A search over biaxial strain in the (100) plane for a target density of La4LuYO9 (Cm)

We determine the biaxial strain in the (100) plane for which the density of La4LuYO9 (Cm) equals 7.131 g/cm³ within 0.005 g/cm³, and we do so by running PBEsol calculations in VASP 6.6.1. We can only run the calculations at -0.5, 0, +0.5 and +1 %.

At −0.5 %, our first run yields 7.159 g/cm³.
So far the result is too high. We know that stretching a crystal usually lowers its density. This points to 0 %, which yields 7.130 g/cm³.
Since the value is within the tolerance, the search ends.